## Crystals of space group P4_2/mnm and the search for a wanted formation energy

This section searches 15 crystals of space group P4_2/mnm for a formation energy of -0.44 eV/atom, with a tolerance of 0.07 eV/atom. We compute the formation energy of one candidate after another with PBE+U in VASP 6.6.1. The table below lists the volume per atom for every candidate, taken from earlier calculations.

```
candidate	volume per atom (Å³)
EuNi4P2	13.5
GdIr4Ge2	16.9
V2WO6	11.3
GdErAg2Bi	25.3
Ni2SeO6	10.1
Li2FeCuO3	10.7
CrAg3O3	14.4
Cr2SbO6	10.9
Co2AgF6	13.0
NaMnTl2O3	18.8
GdFe4Si2	13.6
EuFe4Ge2	15.8
Cr2RuO6	10.5
FeCu2F6	12.3
Rb2Zn4Ni2O7	13.8
```

Among crystals of space group P4_2/mnm, a larger volume per atom mostly goes with a higher formation energy, as earlier results show. The search uses this relation to choose its candidates.

For V2WO6, our first candidate, the calculation yields -2.44 eV/atom. This result is too low, so we turn to a crystal with a larger volume per atom: NaMnTl2O3, whose volume per atom is 18.8 Å³. It gives -1.32 eV/atom. A straight line through the last two results puts the target at a volume per atom of about 24.7 Å³. Among the remaining candidates, GdErAg2Bi comes nearest (25.3 Å³), and it gives -0.40 eV/atom. This is the crystal the search looks for, and the search ends after three runs.